# Reaching a chosen lattice parameter b in SrLa2SnO6 (P2_1/c) by adjusting pressure

The question here concerns SrLa2SnO6 (P2_1/c): what pressure brings its lattice parameter b to 5.697 Å, give or take 0.003 Å? Calculations with PBEsol, carried out in SIESTA 5.4.2, provide the answer. In answering it, we can draw only on calculations at 0, 1.5, 3 and 6 GPa, the settings at which runs are possible.

The search opens with a run at 0 GPa, and the result is 5.707 Å. The result up to this point is too high. It is known that pressure usually shortens the lattice parameters, so the setting has to be shifted accordingly, and with 1.5 GPa the calculation gives 5.696 Å. With this result inside the tolerance, the search stops, having taken two runs in total. If we interpolate between the calculated points, the value of exactly 5.697 Å corresponds to roughly 1.36 GPa.